Search among crystals of space group P-6m2 for a prescribed mean nearest-neighbour distance

Among 15 crystals of space group P-6m2, one with a mean nearest-neighbour distance of 2.72 Å, within 0.04 Å, is sought. The mean nearest-neighbour distance is calculated for one candidate at a time at the rev-vdW-DF2 level with VASP.

For every candidate, the mean atomic mass is already available and is listed below.

```
candidate,mean atomic mass (u)
MgGa2SiO6,28.78
VMo3Te8,113.30
BePbS2,70.08
ZnGeN2,41.51
NbVSe4,76.62
WMoSe4,99.28
AlInB2N4,27.43
RuWP2I2,100.11
Ga2AsBr,73.57
Tl2SbBr,152.61
CdPbTe2,143.70
In4Se3S,91.03
NbMoTe2Se2,100.33
CrWTe4,124.37
ZnPbSeS,95.90
```

The choice of candidates is guided by earlier results for crystals of space group P-6m2, in which those with a higher mean atomic mass mostly show a larger mean nearest-neighbour distance. The first candidate, AlInB2N4, yields a mean nearest-neighbour distance of 1.78 Å. Since this result is too low, a crystal with a higher mean atomic mass is selected next: CrWTe4, with 124.37 u, which gives 2.71 Å. This result is within the tolerance, so this crystal was identified as the one sought.